At which thickness of a film with (11-20) faces does the density of states near the Fermi level of NbN (WC type) equal 0.864 states/eV per atom, within 0.010 states/eV per atom? PBE calculations in GPAW 26.7.0 are used to answer this. Runs are available at 4.4, 5.9, 7.4 and 8.9 Å and at no intermediate or further settings.

The run at 5.9 Å is the first and gives 0.648 states/eV per atom. The value is below the target, and the direction of change is not yet known, so a second run is done at 8.9 Å, giving 0.573 states/eV per atom. Going the other way, to 4.4 Å, gives 0.863 states/eV per atom, because the previous step moved away from the target. This is within the tolerance, so the search ends after three runs.